The goal is a density of 7.375 g/cm³ for Zr3HfO8 (Amm2), with a tolerance of 0.020 g/cm³. We vary the biaxial strain in the (001) plane and calculate each case with r2SCAN in VASP. The choice is restricted. Runs are possible at -3, -2, -1 and 0 %, and not at values in between.

Our first run is at 0 %. It yields 7.159 g/cm³. Here the result is too low. Since stretching a crystal usually lowers its density, we can tell where to look rather than guess. The next run uses -2 %, and it yields 7.384 g/cm³. This meets the target of 7.375 g/cm³ within the tolerance. The search took two runs. An interpolation between the runs puts the exact value of 7.375 g/cm³ at about -1.92 %.